Among 10 crystals of space group Pa-3 I want to find one with an elastic constant C11 of 304.1 GPa, within 9.0 GPa. The elastic constant C11 is computed with PET-OMat-S in UPET for one candidate after another.

I start from the volume per atom of the candidates, which is known from earlier calculations:

| candidate | volume per atom (Å³) |
|---|---|
| PdTe2 | 24.94 |
| AlAs | 21.64 |
| PtAs2 | 18.57 |
| RuS2 | 15.03 |
| GaP | 19.22 |
| GaAs | 21.94 |
| PtTe2 | 24.87 |
| InAs | 26.96 |
| RuSe2 | 17.97 |
| PdSe2 | 20.65 |

Among crystals of space group Pa-3, a larger volume per atom has mostly gone with a lower elastic constant C11 in earlier results, so I let that steer the search.

The first candidate is PtAs2. It gives 276.4 GPa. That is too low, so I turn to a crystal with a smaller volume per atom: RuSe2, at 17.97 Å³. It gives 300.9 GPa. That meets the target 304.1 GPa within the tolerance, so the search ends with this crystal.